At which share of Sb replaced by As does the lattice parameter b of Ga3InSb4 (Amm2) reach 8.63 Å, within 0.03 Å? This was determined with PET-OMat-S calculations in UPET 0.3.1. At 0, 25, 50, 75 and 100 %, and at no other setting, runs could be performed.

The search begins at 100 %, where the result is 8.31 Å.

The first run was made at one end of the available range, and its result was too low. Only settings on one side of it therefore remain, and the next run uses 50 %, which gives 8.62 Å.

With this value inside the tolerance, the search is complete.